Finding a chosen minimum direct gap among crystals that contain silicon

This entry searches 12 crystals that contain silicon for one with a minimum direct gap of 1.400 eV, within 0.200 eV. Each candidate is calculated in turn with PBE0@PBE in GPAW 26.7.0. Before these calculations, all structures had been relaxed with PBEsol. The mean atomic mass of each candidate is already known and listed below.

| candidate | mean atomic mass (u) |
|---|---|
| In2SiGeO7 (Cm) | 40 |
| HfSi2N4 (Pm) | 42 |
| ZrSi7C8 (P3m1) | 24 |
| HfSi3C4 (P3m1) | 39 |
| Si7SnC8 (P3m1) | 26 |
| HfSiCO6 (P1) | 35 |
| SiGe (Pmma) | 50 |
| SiSn (wurtzite) | 73 |
| MgSiS3 (R-3) | 30 |
| Si2N2O (Cmc2_1) | 20 |
| Si3Ge3N8 (R3) | 30 |
| SiO2 (I4_1/amd) | 20 |

Among crystals that contain silicon, a higher mean atomic mass has mostly gone with a smaller minimum direct gap in earlier results. That is a useful guide for picking the next candidate.

The first candidate is Si7SnC8, and its minimum direct gap comes out as 4.167 eV. That is too high, so the next candidate has a higher mean atomic mass: HfSi2N4, with 42 u. It gives 4.593 eV. Against the rule of thumb, HfSi2N4 ends up further from the target. Clearly the mean atomic mass is not the only thing that matters here, so the search continues. To bring the value down, a crystal with a higher mean atomic mass is needed. SiGe, with a mean atomic mass of 50 u, gives 1.779 eV. To bring the value down, a crystal with a higher mean atomic mass is needed. SiSn, with a mean atomic mass of 73 u, gives 1.361 eV. So this is the crystal in question, and the search stops after four runs.